The task is to find which of 13 films that contain aluminium has an ionisation energy of 4.0 eV, within 0.1 eV. The ionisation energy is calculated for one candidate at a time with HSEsol in the unnamed plane-wave code. All calculations start from geometries relaxed with PBE. Earlier calculations provide the band gap for every candidate, as given in the following table.

```
candidate           crystal structure                     film  band gap (eV)
KAlBrF3(100)                        –   7 Å, Br at the surface            5.7
AlIn4Sb3As2(11-20)                R3m                    4.5 Å            1.8
ZnAlInO4(11-20)                   R3m                    8.2 Å            3.1
AlInO3(11-20)                     R3m                    6.6 Å            3.0
Al9SbAs2N6(100)                     –  10 Å, Sb at the surface            2.0
La2AlFeO6(11-20)                  R-3                   11.1 Å            3.3
AlGa2In2As5(11-20)                R3m                    8.4 Å            1.7
ScAlIn2N4(010)                     Cm                    6.9 Å            2.2
KAlF4(100)                          –    7 Å, F at the surface            8.5
Al2Ga2InSb5(11-20)                R3m                    8.9 Å            1.2
Sc3AlN4(010)                     C2/m                    4.7 Å            1.3
AlInCu2O4(11-20)                P-3m1                    7.8 Å            1.5
KAlHF3(100)                         –    7 Å, H at the surface            7.0
```

For films that contain aluminium, previous results indicate that the ionisation energy is mostly higher when the band gap is larger. This is used to order the candidates.

The first calculation, for La2AlFeO6(11-20), yielded 6.7 eV. The result exceeds the target. The next candidate is therefore Sc3AlN4(010), whose band gap is smaller at 1.3 eV. Its result was 4.0 eV. The result matches the target of 4.0 eV, so this is the crystal that was looked for. The search took two runs.